For GaInN2 (P3m1), which biaxial strain in the (0001) plane gives a mean nearest-neighbour distance of 1.987 Å? A result within 0.001 Å counts. We find out with r2SCAN in VASP. The calculations can be done at -1.5, -0.75, 0, +0.75 and +1.5 %. No other settings are available.

The first try is at 0 %, and it gives 1.998 Å. The last value was too high. Since stretching a crystal usually moves its atoms apart, the right move is toward -1.5 %. The result there is 1.987 Å. That is within the tolerance, so the search stops here.